In this exercise I search 10 crystals that contain iron for a net spin moment per atom of 1.460 μB, within 0.040 μB, calculating one candidate at a time with PBEsol in Quantum ESPRESSO. For the structures themselves I relied on a prior relaxation with PBE.

Here is the density of states near the Fermi level of each candidate, as known from previous calculations.

```
candidate  structure  DOS within 0.2 eV of the Fermi level (states/eV per atom)
LaFe2SbO6         R3                                                      0.409
FePd            R-3m                                                      0.928
Ba2ZrFeO6      Fm-3m                                                      0.395
FeCoPt2         Cmmm                                                      0.903
FeRuBi2O6         R3                                                      0.657
Fe2Co3Ag3       P4mm                                                      0.789
CaFeCoBi2      I-4m2                                                      0.883
MnFePt6       P4/mmm                                                      0.816
MgFeO3           R-3                                                      0.588
FeBC          P6_3mc                                                      0.420
```

In earlier results for crystals that contain iron, the density of states near the Fermi level and the net spin moment per atom mostly rise together: a higher density of states near the Fermi level usually means a larger net spin moment per atom. I let this guide the search.

Starting with Ba2ZrFeO6, I find 0.201 μB. The result is below the target. I therefore choose FePd, with a higher density of states near the Fermi level of 0.928 states/eV per atom, and get 1.602 μB. A straight line through the last two results puts the target at a density of states near the Fermi level of about 0.874 states/eV per atom. Of the candidates left, CaFeCoBi2 comes nearest (0.883 states/eV per atom), and it gives 0.902 μB. By a straight line through the two latest results, the target should lie at a density of states near the Fermi level near 0.919 states/eV per atom. The remaining crystal closest to this is FeCoPt2 (0.903 states/eV per atom). Its result is 1.448 μB. FeCoPt2 meets the target with 1.448 μB, after four runs.